Goal: a formation energy of −1.1997 eV/atom, within 0.0900 eV/atom, among 10 crystals that contain lanthanum. The formation energy comes from PBEsol calculations in VASP, one candidate at a time.

Earlier calculations provide the volume per atom for all candidates, listed here.

\begin{tabular}{lr}
\hline
candidate & volume per atom (Å³) \\
\hline
LaY5Nb2O14 (C2/m) & 13.074 \\
LaLuF6 (P2/m) & 15.572 \\
Sr2LaBiO6 (P4/mmm) & 16.896 \\
LaGa2BiO6 (P-3m1) & 13.729 \\
LaCeCo2Si2 (P4mm) & 18.269 \\
LaGaO3 (Pnma) & 11.759 \\
LaYAl2O6 (R32) & 10.459 \\
La2Si2O7 (Fd-3m) & 11.261 \\
La3PbTe4 (Pm-3m) & 33.147 \\
LaPtSb (P-6m2) & 24.660 \\
\hline
\end{tabular}

The choice is guided by earlier results for crystals that contain lanthanum. In these, crystals with a larger volume per atom mostly also have a higher formation energy.

1. The calculation for Sr2LaBiO6, the first candidate, gives −2.1963 eV/atom.
2. Since the value is too low, a larger volume per atom is needed. LaPtSb has 24.660 Å³ and gives −1.1628 eV/atom.

With this, the crystal that meets the target of −1.1997 eV/atom is found, and the search ends.